The question is: what pressure brings the lattice parameter c of GaIn3Cu4O8 (P2/m) to 11.582 Å, to within 0.009 Å? The calculations use MACE-MPA-0 in MACE. For this question, the set of allowed settings is fixed: 0, 3, 6 and 12 GPa.

Run 1 is at 0 GPa and gives 11.683 Å. At this point the result is too high. It is known that pressure usually shortens the lattice parameters. Applying this, the next setting is 3 GPa, and the run gives 11.643 Å. The linear estimate from the last two runs is about 7.6 GPa. At 6 GPa, the nearest available setting, the result is 11.608 Å. The result moved toward the target but did not reach it. So we go further, to 12 GPa, and get 11.564 Å. The target of 11.582 Å lies between the results of 6 GPa and 12 GPa. These two settings are neighbours, so there is nothing left to try between them, and neither result is within the tolerance. The closer result belongs to 12 GPa, at 11.564 Å. By linear interpolation, the target would be reached at about 9.5 GPa.